The target is a density of 5.542 g/cm³ for Ga2TeSe (P-6m2), with a tolerance of 0.030 g/cm³, and the setting to be varied is the pressure. The calculations are done with PBE+D3(BJ) in the unnamed plane-wave code. For this question, the available settings are 0, 1, 2, 3 and 4 GPa. Runs at any setting in between cannot be made.

The first calculation, at 0 GPa, gives 5.306 g/cm³.
So far the value is too low. Since pressure raises the density, the next setting should lie on the side that corrects this, and 1 GPa was chosen. It gave 5.484 g/cm³.
The change was in the right direction, though too small, and the setting is therefore taken further, to 2 GPa. The result is 5.629 g/cm³.
The closest result is that of 1 GPa, with 5.484 g/cm³. It belongs to one of the two neighbouring settings 1 GPa and 2 GPa, whose results enclose the target of 5.542 g/cm³ without either falling within the tolerance. A straight line between them reaches the target at about 1.4 GPa.

Each of the runs mentioned above is listed in the table that follows, in the order of calculation.

```
pressure (GPa)	density (g/cm³)
0	5.306
1	5.484
2	5.629
```